## Selecting from crystals that contain titanium by formation energy

To find a crystal among 9 crystals that contain titanium with a formation energy of -0.79 eV/atom, within 0.06 eV/atom, the candidates were calculated one by one with r2SCAN, using the unnamed plane-wave code. Before the search, the mean nearest-neighbour distance of every candidate was available from earlier work, and these values were tabulated as follows.

| candidate | structure | mean nearest-neighbour distance (Å) |
|---|---|---|
| Sr2ZrTiO6 | Fm-3m | 2.1433 |
| TiAlWC | P-3m1 | 2.2740 |
| TiTaV2Ge2 | P4mm | 2.5751 |
| Ti2NbCN2 | P3m1 | 2.1342 |
| TiAlCu | half-Heusler | 2.5024 |
| Ti2GaNi2P | R3m | 2.3695 |
| ZrTiSi2 | Cmmm | 2.6409 |
| ZrHfTi2N4 | Cmmm | 2.1982 |
| TiWN | R3m | 2.0920 |

Among crystals that contain titanium, earlier results had shown that a larger mean nearest-neighbour distance was mostly accompanied by a higher formation energy. I used this to choose the next candidate. The calculation for ZrHfTi2N4, the first candidate, gave -1.88 eV/atom. This was too low, so a crystal with a larger mean nearest-neighbour distance was tried next: Ti2GaNi2P, with a mean nearest-neighbour distance of 2.3695 Å. It gave -0.79 eV/atom. With this result the crystal being looked for had been found, after two runs.